Crystals that contain magnesium: screening by band gap

For 14 crystals that contain magnesium, the band gap is not yet known. The crystal that reaches 4.1 eV, within 0.2 eV, is located by calculating the candidates successively with r2SCAN+rVV10 in the unnamed code.

For each of the candidates, the formation energy is already known from previous calculations and is shown below.

| candidate | formation energy (eV/atom) |
|---|---|
| MgTiO3 (R-3) | −3.298 |
| MgZnO2 (Pmn2_1) | −2.278 |
| Mg3TeO6 (R-3) | −2.398 |
| Mg2Zn4Se5S (P3m1) | −1.041 |
| MgNiO3 (R-3) | −1.796 |
| MgNiSb (half-Heusler) | −0.432 |
| Mg2ZrTiO6 (P4/mmm) | −2.750 |
| Mg3BeC8 (Immm) | 0.453 |
| Mg6TeSeO12 (R-3) | −2.278 |
| MgSiP2 (I-42d) | −0.518 |
| MgZn4S5 (I-4m2) | −1.154 |
| Cs2MgPbBr6 (Pmm2) | −1.836 |
| MgB2 (P6/mmm) | −0.186 |
| Mg4ZrHfO8 (C2/m) | −3.284 |

For crystals that contain magnesium, previous results indicate that the band gap is mostly smaller where the formation energy is higher. The choice of the next candidate is based on this trend.

The search begins with MgB2. Its band gap is calculated to be 0.0 eV.

Since the value is too low, MgTiO3 is calculated next, its formation energy (−3.298 eV/atom) being lower. The result is 4.1 eV.

This value agrees with the target of 4.1 eV within the tolerance, so this crystal is the one sought.